This entry records the search for the biaxial strain in the (001) plane at which the minimum direct gap of NaLiCl2 (P4/mmm) reaches 5.55 eV, within 0.02 eV. Each run is a PBE calculation performed in Quantum ESPRESSO. Calculations are available only at the following settings: -4.5, -3, -1.5 and 0 %.

At 0 %, the initial calculation yields 5.42 eV. At the extreme setting used first, the value was too low. This leaves only the settings on one side to be tried. The run at -1.5 % gives 5.50 eV.

The straight line defined by the last two runs meets the target at approximately -2.4 %. The next run is therefore made at -3 %, the nearest available setting, giving 5.58 eV. The target of 5.55 eV is not reached within the tolerance at any available setting. It falls between the values obtained at -3 % and -1.5 %, which are neighbours in the list of settings. The setting -3 % gives the nearest value, 5.58 eV, and linear interpolation suggests about -2.4 % for the target.